At which biaxial strain in the (0001) plane does the mean nearest-neighbour distance of Fe3RuSi4 (R3) reach 2.2860 Å, within 0.0008 Å? You answer this with PBEsol calculations in Quantum ESPRESSO 7.5. Only the settings -1, -0.5, 0, +0.5 and +1 % are available for runs.

The first run, at 0 %, gives 2.2817 Å. The current value is too low. From physics we know that stretching a crystal usually moves its atoms apart, so +0.5 % is the sensible next choice. It yields 2.2860 Å. With this result the search is complete.